## Selecting from crystals that contain nitrogen by Debye temperature

Which of 10 crystals that contain nitrogen has a Debye temperature of 1936.85 K, to within 40.00 K? We calculate the Debye temperature with LDA in SIESTA, one candidate at a time. The candidates and their known mean atomic masses are as follows.

```
candidate         mean atomic mass (u)
LiAgSnN2 (P-4m2)                    52
BN (wurtzite)                       12
YScN2 (P4/mmm)                      40
Pd2NCl (P-4m2)                      66
GaInN2 (P3m1)                       53
ScInN2 (P4/mmm)                     47
TaVN2 (P-3m1)                       65
B2PN (P-4m2)                        17
ZrHf3N4 (Pm-3m)                     85
Pt2NCl (P-4m2)                     110
```

For crystals that contain nitrogen, previous results suggest that the Debye temperature is mostly lower where the mean atomic mass is higher. The choice is guided by this.

The search begins with Pd2NCl, which gives 218.82 K.

That is too low, so next we take a crystal with a lower mean atomic mass: B2PN, whose mean atomic mass is 17 u. It gives 1324.32 K.

Too low. The next candidate, BN, has a lower mean atomic mass (12 u) and gives 1952.56 K.

The search is therefore over: this crystal meets the requirement.